The aim was to find, among 12 crystals of space group P6_3mc, a crystal whose mean nearest-neighbour distance equals 2.374 Å to within 0.040 Å. Each candidate was calculated in turn using PBEsol in GPAW. The candidates and their known mean atomic masses are listed in the table below.

| candidate | mean atomic mass (u) |
|---|---|
| SiGe | 50.36 |
| GePb3C2 | 119.71 |
| CrRuCN | 44.77 |
| NbAlC2 | 35.98 |
| TiSiC2 | 24.99 |
| NbC | 52.46 |
| CeAuSn | 151.93 |
| K5AuAsP | 62.29 |
| MgTe | 75.95 |
| Ga4SbAs3 | 78.18 |
| HfC | 95.25 |
| SiSnC2 | 42.70 |

Earlier data for crystals of space group P6_3mc suggest that the mean atomic mass and the mean nearest-neighbour distance vary together: where the mean atomic mass is higher, the mean nearest-neighbour distance is mostly larger as well. The choice of candidates followed this pattern. The initial candidate was CeAuSn, whose mean nearest-neighbour distance came out at 2.893 Å. To lower the value, a candidate with a lower mean atomic mass was selected. HfC, with 95.25 u, gave 2.185 Å. A straight line through the last two results places the target at a mean atomic mass of about 110.38 u. Of the remaining candidates, GePb3C2 (119.71 u) comes closest, and it gave 2.356 Å. As the value lies within the tolerance, this is the crystal sought, found after three runs.